### Finding the strain along the line at right angles to a shortest lattice vector under uniaxial stress that gives GaTe (single layer) a chosen band gap

For GaTe (single layer), the band gap should reach 1.50 eV, within 0.01 eV. The strain along the line at right angles to a shortest lattice vector under uniaxial stress needed is found with PBE+D3(BJ) in VASP. Calculations are available only at 0, +1, +2 and +3 %.

A first run at +2 % yields 1.41 eV. The value is too low. With one run the direction is unknown, so a second is made at +3 %, giving 1.35 eV.

The last step went the wrong way, so the next run is at +1 %, on the other side. It gives 1.46 eV. Through the last two results, a straight line meets the target at about +0.3 %, so the next run is at 0 %. It gives 1.52 eV. The neighbouring settings 0 % and +1 % bracket the target of 1.50 eV, but neither result lies within the tolerance. The closest is 0 %, with 1.52 eV. A straight line between the two results reaches the target at about +0.3 %.